## Adjusting pressure to reach a target density in In2Ag2Au3Sn3 (Pm)

For In2Ag2Au3Sn3 (Pm), the pressure is varied until the density comes to 10.886 g/cm³ within 0.040 g/cm³, with each run calculated by PBEsol in Quantum ESPRESSO. The available settings are 0, 1.5, 3 and 6 GPa, and runs at settings in between are not possible.

A first run at 0 GPa comes out at 10.601 g/cm³.
At present the value is too low. Physics tells us that pressure raises the density, so 1.5 GPa comes next. Its result is 10.805 g/cm³.
The last change moved toward the target without reaching it, and 3 GPa, further on, gives 10.989 g/cm³.
At this point the search stops with no setting inside the tolerance. For the neighbours 1.5 GPa and 3 GPa the results enclose 10.886 g/cm³, and the nearer one is 1.5 GPa, with 10.805 g/cm³. Drawing a straight line between the two results gives about 2.2 GPa for the target.